### Screening crystals that contain carbon for a target density

One candidate at a time, PET-OMAD-S runs in UPET 0.3.1 look for a crystal among 12 crystals that contain carbon with a density of 3.643 g/cm³, within 0.500 g/cm³. Below, the mean atomic mass of each candidate, known in advance.

```
candidate  structure  mean atomic mass (u)
NbMo3SiC3       Immm                 55.61
TiTa5C6        P-3m1                 85.39
TiSi3C4         P3m1                 22.52
TaW2C           R-3m                140.16
Hf3Ti3C4        P3m1                 72.71
Hf4C3N          Cmmm                 95.50
CaCdC2O6         R-3                 27.25
Si2SnC3         P3m1                 35.15
ZrSnC2         P-4m2                 58.49
MgGeC2N4        C2/m                 22.12
W2C             Pbcn                126.56
Hf2Al3C4    P6_3/mmc                 54.00
```

For crystals that contain carbon, earlier results suggest that the density is mostly higher where the mean atomic mass is higher, so the choice follows the mean atomic mass. The first candidate, W2C, gives 17.036 g/cm³. To come down, the next choice is MgGeC2N4, whose mean atomic mass of 22.12 u is lower. It gives 3.050 g/cm³. From the last two results, a straight line points to a mean atomic mass near 26.55 u. CaCdC2O6 is nearest among those left, with 27.25 u, and gives 3.840 g/cm³. This crystal fits the target, so the search stops here.